### Selecting by band gap from a set of crystals that contain tin

Among 13 crystals that contain tin, one with a band gap of 3.1 eV, within 0.1 eV, is to be found. Candidates are calculated one by one with HSE06@PBE in GPAW. The structures were not relaxed with the same method: that step was done earlier with PBEsol. We already know the mean atomic mass of all candidates:

| candidate | structure | mean atomic mass (u) |
|---|---|---|
| Hf2Cd3SnO9 | P3m1 | 63.79 |
| SnTeO4 | Cmmm | 51.72 |
| SnO2 | I4_1/amd | 50.24 |
| SiGeSn2O8 | P-4m2 | 38.84 |
| Si3GeSn2 | Imm2 | 65.72 |
| Hf2GeSnO8 | Cmmm | 56.36 |
| RbKSn2O3 | R-3m | 58.57 |
| Na2WSnO6 | R-3 | 44.45 |
| Mg4HfSi2SnN8 | P1 | 35.17 |
| GeSnF4 | C222_1 | 44.56 |
| SiSn6O8 | P6_3mc | 57.89 |
| GeSnO4 | Pnc2 | 42.56 |
| ZnAg2SnS4 | Pmn2_1 | 66.01 |

Earlier calculations on crystals that contain tin show that the band gap mostly decreases as the mean atomic mass increases. This rule, which we apply only to crystals that contain tin, guides the choice.

A calculation for Hf2Cd3SnO9 comes first and yields 1.7 eV. The result is below the target. The next candidate should have a lower mean atomic mass, so we take SnTeO4 (51.72 u) and obtain 1.5 eV. Here the guide fails, since SnTeO4 moved away from the target. The mean atomic mass is only part of the story, so we keep searching. Since the value is too low, we look for a lower mean atomic mass. GeSnO4, at 42.56 u, gives 3.1 eV. That matches the target of 3.1 eV, and the search is complete.